**Worked example: which of the crystals of space group R3m has the wanted effective electron mass**

Exercise: search 11 crystals of space group R3m for an effective electron mass of 0.171 mₑ. The tolerance is 0.020 mₑ. We calculate one candidate at a time with r2SCAN in VASP 6.6.1.

For each candidate, the minimum direct gap is known from earlier work. We list them here.

```
candidate	minimum direct gap (eV)
MgZnSe2	2.2
ZnAlPS	2.6
Ga5As4P	1.1
Zn2Hg2SeS3	0.6
Al7As3P4	2.5
Y2ZnP2Br2	0.5
Zn2Cd3Se5	1.1
Ge2TeSe	0.8
LiBrO3	4.2
Ga3InN4	0.9
NaBrO3	3.9
```

Earlier results for crystals of space group R3m show a trend. Those with a larger minimum direct gap mostly have a larger effective electron mass. We use this to guide the choice.

First we take NaBrO3. Its effective electron mass is 0.625 mₑ. This is too high. So we choose a crystal with a smaller minimum direct gap: Ga5As4P, with 1.1 eV. It gives 0.072 mₑ. This is too low. So we choose a crystal with a larger minimum direct gap: Al7As3P4, with 2.5 eV. It gives 0.332 mₑ. Too high. Next comes MgZnSe2, with a smaller minimum direct gap of 2.2 eV. It yields 0.158 mₑ. The tolerance is met. We have found the crystal after four runs.